Which of the crystals that contain tin has the wanted mean nearest-neighbour distance

Which of 10 crystals that contain tin has a mean nearest-neighbour distance of 2.518 Å, within 0.020 Å? The mean nearest-neighbour distance is calculated for one candidate at a time. The calculations use PBE in VASP.

No calculation is needed for the mean atomic mass. It is known for every candidate, as listed.

```
candidate    structure  mean atomic mass (u)
Nb6GaSn           Pm-3                    93
Mg2HfSn2O8        C2/m                    46
SiGe5Sn2          P3m1                    79
MgRuSn4         I4/mcm                   100
Cu4SnP10           R3m                    46
LiTiSnSbO6          R3                    39
HfSi3GeSnN8         Pm                    40
Sr2ZrSnO6         C2/m                    48
CoAgSnSb        Pmn2_1                   102
Zr2SnPbO6         Pmm2                    60
```

Earlier results cover crystals that contain tin. In them, the mean nearest-neighbour distance is mostly larger where the mean atomic mass is higher. This helps decide which candidate to try.

The first calculation is for Sr2ZrSnO6. It gives a mean nearest-neighbour distance of 2.178 Å. The result is below the target. A crystal with a higher mean atomic mass is needed. SiGe5Sn2 has a mean atomic mass of 79 u, and it gives 2.522 Å. This is the crystal we were looking for.